We want the phonon-limited electron mobility at 300 K of ScInN2 (P-4m2) to be 628.5 cm²/(V s), within 3.0 cm²/(V s). The question is which biaxial strain in the (001) plane gives this. Calculations with PBEsol in Quantum ESPRESSO 7.5 answer it. The mobility also draws on other calculations: HSE06 bands from VASP, and GGA electron–phonon couplings from Quantum ESPRESSO. The runs can be done at -1, -0.5, 0, +0.5 and +1 %. No other settings are possible.

The first run is at 0 %. It gives 595.3 cm²/(V s). The value is below the target. We do not yet know the direction. A second run at -1 % gives 566.7 cm²/(V s). A straight line through the last two runs reaches the target at about +1.16 %. The nearest setting available is +1 %. It gives 627.2 cm²/(V s). The result lies within the tolerance. We are done after three runs.